**A crystal with a set change in volume per atom among point defects in crystals that contain arsenic**

One at a time, 11 point defects in crystals that contain arsenic are calculated with PET-OMat-S in UPET until one reaches a change in volume per atom of -2.2 %, within 0.1 %.

Earlier calculations give the distance to the site's neighbours of each candidate:

```
candidate   crystal structure                      defect  mean distance to neighbours (Å)
Ga3AsPN                    Cm                       25% S                            2.462
AlInAs2                    Cm  Si-doped, cell of 24 atoms                            2.426
AlAs              zinc blende                      25% Sn                            2.711
Al2In3AsP4                 Cm  Zn-doped, cell of 30 atoms                            2.428
CuAsS                    Pnma   N-doped, cell of 24 atoms                            1.932
Al4SbAsP2                 R3m  Te-doped, cell of 32 atoms                            2.692
LaPd2As2               I4/mmm  Au-doped, cell of 25 atoms                            2.643
In4SbAsP2                  Cm  Te-doped, cell of 32 atoms                            2.918
InAs                rock salt                    6.25% Si                            2.845
AlIn2As2P                P3m1  Cd-doped, cell of 24 atoms                            2.599
Nb4As3P                    C2  Se-doped, cell of 32 atoms                            2.619
```

Earlier results for point defects in crystals that contain arsenic show that a larger distance to the site's neighbours mostly goes with a larger change in volume per atom. This guides the choice. The first candidate is AlAs with 25% Sn, with a change in volume per atom of 8.6 %. The value exceeds the target, which points to a smaller distance to the site's neighbours. N-doped CuAsS, with 1.932 Å, gives -3.8 %. The value falls short of the target, which points to a larger distance to the site's neighbours. Si-doped AlInAs2, with 2.426 Å, gives -2.2 %. This is the crystal the search was looking for.